I wanted to know at which pressure the volume per atom of Tl4Pt (Im-3m) reaches 26.419 Å³, within 0.080 Å³. I answered this with calculations using PBEsol in Quantum ESPRESSO 7.5. Only the settings 0, 1, 2, 3 and 4 GPa are open to calculation here.

The first run, at 0 GPa, gives 28.085 Å³. The current value is too high. From physics, pressure lowers the volume per atom. The next setting is therefore 1 GPa, and there the value is 27.519 Å³. A straight line through the two latest runs points to about 2.9 GPa. The nearest available setting is 3 GPa, where I obtained 26.604 Å³. The change went the right way but fell short. Going further, to 4 GPa, gives 26.207 Å³. The search ends here without a match. 3 GPa and 4 GPa are neighbours among the available settings, and 26.419 Å³ lies between their results. Neither result is within the tolerance. Of the two, 3 GPa comes closest with 26.604 Å³. A linear interpolation places the target at about 3.5 GPa.